Among 9 crystals that contain sodium, we look for one with a minimum direct gap of 1.32 eV, within 0.20 eV. Each candidate is calculated in turn, using PBE0 in the unnamed plane-wave code. Before these calculations, the structures were relaxed using PBEsol, which is not the method used for the values here.

For each candidate the mean atomic mass is known in advance, as shown in the following table.

```
candidate          mean atomic mass (u)
NaY2CuS4 (Cmcm)                   49.07
Na2Nb4O11 (C2/m)                  34.92
Na2HfZnO4 (C2/m)                  44.23
Na2Cu2TeO6 (C2/m)                 36.06
NaLiCu2Se2 (Immm)                 52.49
Cs2NaInF6 (Fm-3m)                 51.76
NaScZn4N4 (P2/m)                  38.55
NaCd4P3 (R-3m)                    70.69
KNa2Cl3 (Immm)                    31.90
```

In earlier results for crystals that contain sodium, candidates with a higher mean atomic mass have mostly had a smaller minimum direct gap, which points the search in a useful direction.

We start with NaScZn4N4, whose minimum direct gap comes out as 2.77 eV. That is too high, so next we take a crystal with a higher mean atomic mass: Na2HfZnO4, whose mean atomic mass is 44.23 u. It gives 5.80 eV. Contrary to the rule of thumb, Na2HfZnO4 takes us further from the target. The mean atomic mass is clearly not the only factor, and the search goes on. To bring the value down, we pick NaCd4P3, whose mean atomic mass of 70.69 u is higher. This yields 1.29 eV. So this crystal is the answer, matching 1.32 eV closely enough.